For ZrTiO4 (I-4m2), the biaxial strain in the (001) plane giving a density of 4.220 g/cm³, with a tolerance of 0.008 g/cm³, was searched for. The calculations were carried out at the AM05 level using SIESTA. Only the settings 0, +1.5, +3 and +4.5 % can be used for the runs.

The search was started at 0 %. The result was 4.375 g/cm³. So far the result is too high. It is known that stretching a crystal usually lowers its density. Accordingly, +3 % is chosen as the next setting, and 4.279 g/cm³ is obtained.

A linear estimate from the two most recent runs gives about +4.8 %. Since +4.5 % is the nearest available setting, it was used. The result was 4.223 g/cm³. The target of 4.220 g/cm³ is thus met within the tolerance, and the search is ended after three runs.